Finding the biaxial strain in the (110) plane that gives OsO2 (rutile) its target mean nearest-neighbour distance

We want the biaxial strain in the (110) plane at which the mean nearest-neighbour distance of OsO2 (rutile) comes to 1.9329 Å, give or take 0.0020 Å, and we are finding it with r2SCAN in the unnamed plane-wave code. Only -4.5, -3, -1.5 and 0 % are open to us as settings for the runs.

The first run, at 0 %, gives 1.9459 Å.

Our current value is too high, and stretching a crystal usually moves its atoms apart. That tells us which side to search, so the next setting was -1.5 %, giving 1.9333 Å.

With that inside the tolerance, we can stop. The search used two runs altogether.